### Volume per atom of GaIn3N4 (Pm) as a function of biaxial strain in the (001) plane

The aim here is to find the biaxial strain in the (001) plane at which GaIn3N4 (Pm) has a volume per atom of 15.01 Å³, within 0.03 Å³. The volume per atom was calculated with PBE in CP2K. Only the settings -1.5, -0.75, 0, +0.75 and +1.5 % are accessible in these calculations.

Starting at 0 %, we obtain 15.15 Å³. At this point the value is too high. It is known that stretching a crystal usually gives it more volume. Following this, we chose -1.5 %, which gives 14.88 Å³.

Fitting a straight line to the last two points gives an estimate of about -0.78 %. The next run is at the nearest available setting, -0.75 %, and gives 15.01 Å³. This is within the tolerance, so the search is complete.